Worked example: the biaxial strain in the (001) plane at which Si3Ge5 (P-43m) reaches a given volume per atom

The task is to find the biaxial strain in the (001) plane at which Si3Ge5 (P-43m) has a volume per atom of 22.82 Å³, within 0.03 Å³. Each trial is a PBE calculation in GPAW. It should be borne in mind that the computations are limited to -1, -0.5, 0, +0.5 and +1 %.

The opening run is made at 0 %, and it returns 22.53 Å³.

It is known that stretching a crystal usually gives it more volume. With the present result too low, that points us towards +1 %, and the calculation there gives 22.82 Å³. This is within the tolerance, so the search stops here.